Our question is this: which biaxial strain in the (001) plane brings the density of states near the Fermi level of Ru2BrCl5 (Amm2) to 0.682 states/eV per atom, to within 0.008 states/eV per atom? To find out, we run calculations with rev-vdW-DF2 in CP2K. We can only run the calculations at the following settings: -3, -1.5, 0, +1.5 and +3 %. Values in between are not available.

We start at 0 % and get 0.741 states/eV per atom. We are above the target, and one run is not enough to know the direction. So the next run is at -3 %, and it gives 0.662 states/eV per atom. Since the results at -3 % and 0 % are on either side of the target, we pick -1.5 %, between the two. This gives 0.701 states/eV per atom. The settings -3 % and -1.5 % are neighbours, and the target of 0.682 states/eV per atom lies between their results, but neither result is within the tolerance. The closest is -1.5 %, with 0.701 states/eV per atom. A straight line between the two results reaches the target at about -2.2 %.